### Films that contain bromine screened for a given electron affinity

We searched 15 films that contain bromine for one with an electron affinity of 1.97 eV, within 0.10 eV, calculating the electron affinity of each candidate in turn with HSE06@PBE in GPAW. The crystal structures had been relaxed beforehand with r2SCAN. The band gap of each candidate was already known from earlier calculations and is listed below.

| candidate | crystal structure | film | band gap (eV) |
|---|---|---|---|
| Rb2SnBr6(111) | Fm-3m | 6.1 Å | 2.84 |
| SrHBr(100) | P4/nmm | 12.5 Å | 4.73 |
| CsGeBr2Cl(010) | Cm | 8.0 Å | 3.96 |
| PbHBrO(100) | Pnma | 7.3 Å | 3.88 |
| KBrO3(11-20) | R3m | 11.9 Å | 5.48 |
| K5Br2Cl3(100) | C2/m | 6.6 Å | 4.44 |
| CdBiS2Br(100) | C2/m | 13.3 Å | 1.76 |
| Cs2PtBr6(110) | Fm-3m | 7.5 Å | 2.73 |
| K2PtBr6(111) | Fm-3m | 18.3 Å | 2.23 |
| Cs2IBr(110) | P4/mmm | 6.2 Å | 4.61 |
| NaBrO3(001) | P2_13 | 13.3 Å | 6.20 |
| Si2Ge2Br(0001) | – | 13 Å, H-capped, Br at the surface | 1.07 |
| Cs2SnBr6(111) | Fm-3m | 18.7 Å | 2.61 |
| AgBr(001) | rock salt | 14.2 Å | 2.07 |
| KAgBr2(10-10) | P-3m1 | 3.7 Å | 3.59 |

We used a trend seen in earlier results for films that contain bromine: a larger band gap mostly went with a smaller electron affinity. The calculation for the first candidate, CsGeBr2Cl(010), gave 2.49 eV. Because the last result was too high, Cs2IBr(110), with a larger band gap of 4.61 eV, was calculated next and gave 1.27 eV. From the last two results, a linear estimate pointed to a band gap of about 4.24 eV. Among the remaining candidates, K5Br2Cl3(100) was closest, with 4.44 eV, and its result was 1.88 eV. This was the crystal in question, found after three runs.